## Searching crystals of space group Pm for a target formation energy

Among 11 crystals of space group Pm, we look for one with a formation energy of -0.604 eV/atom, within 0.020 eV/atom. Each candidate is calculated in turn with PBE+D3(BJ) in VASP.

The mean atomic mass of each candidate is already known and listed below.

```
candidate      mean atomic mass (u)
ZrPtP2Br2                      84.7
AlGaCO                         31.2
ZrSnP2I2                       87.6
Ga3InSe2S2                     68.3
ZrTaTe3S                      114.5
WMoSe2S2                       83.6
Nb2W2Te2SeS5                   87.3
TaNbPt2Se7S                   104.1
LiInBi7SbTe14                 145.5
VW3Te2Se6                     111.0
GeSn3Se7S                      84.5
```

The choice of candidate follows a pattern seen earlier for crystals of space group Pm. Where the mean atomic mass is higher, the formation energy is mostly higher as well. The calculation for ZrSnP2I2, the first candidate, gives -0.493 eV/atom. The result is above the target. We turn to Ga3InSe2S2, whose mean atomic mass is lower at 68.3 u, and obtain -0.599 eV/atom. This crystal is therefore the one sought, and the search ends after two runs.